Finding a crystal with a target minimum direct gap among crystals of three elements

Among 12 crystals of three elements, we want one with a minimum direct gap of 4.51 eV, give or take 0.30 eV. The calculations use HSE06+D3(BJ) in the unnamed plane-wave code and treat one candidate per run. The geometries used here come from an earlier relaxation with PBE.

Each candidate's mean atomic mass is known in advance. The values are:

\begin{tabular}{lrr}
\hline
candidate & structure & mean atomic mass (u) \\
\hline
AlCuO2 & P6\_3/mmc & 31 \\
Si6GeC7 & R3m & 23 \\
Na4LiF5 & I4/mmm & 19 \\
Zr3TiO8 & Pmm2 & 37 \\
TiSiC2 & Cm & 25 \\
NaNbO3 & R-3 & 33 \\
Si4GeC5 & P3m1 & 25 \\
BaZrS3 & P6\_3/mmc & 65 \\
LiAlO2 & R-3m & 16 \\
ZnCdO2 & R3m & 52 \\
Ti2Sn3O10 & Cmmm & 41 \\
ZnCdSe2 & R3m & 84 \\
\hline
\end{tabular}

In earlier results for crystals of three elements, the minimum direct gap has mostly been smaller where the mean atomic mass is higher, so the mean atomic mass serves as a guide for picking candidates.

We start with NaNbO3, which gives 5.61 eV.

Too high, so we choose a higher mean atomic mass. The next candidate is Ti2Sn3O10 (41 u), which gives 3.32 eV.

Drawing a straight line through the last two results, we expect the target near a mean atomic mass of 37 u. The closest remaining candidate is Zr3TiO8 at 37 u, which gives 4.34 eV.

This is the crystal the search was looking for.